**Searching crystals of space group P-6m2 for a target degree of spin polarisation near the Fermi level**

Among 8 crystals of space group P-6m2, we want the one whose degree of spin polarisation near the Fermi level lies within 0.90 % of 42.98 %. We calculate the degree of spin polarisation near the Fermi level for one candidate at a time with r2SCAN, using GPAW 26.7.0. Before these calculations, all structures had been relaxed with PBEsol.

The candidates and their known mean atomic mass are listed below.

\begin{tabular}{lr}
\hline
candidate & mean atomic mass (u) \\
\hline
Co3Pd & 71 \\
Co3Ag & 71 \\
Co3Ge2 & 64 \\
Cr2SbTe & 88 \\
V2SbTe & 88 \\
Co3Rh & 70 \\
Fe2SbTe & 90 \\
Fe2AsBr & 67 \\
\hline
\end{tabular}

Earlier results for crystals of space group P-6m2 show that those with a higher mean atomic mass mostly have a lower degree of spin polarisation near the Fermi level. We use this to guide the choice of the next candidate. Run 1: Fe2SbTe, giving 35.00 %. Too low. We move to a crystal with a lower mean atomic mass, namely Cr2SbTe (88 u), which gives 42.42 %. This is close enough to the target, and the search among the candidates ends here after two runs.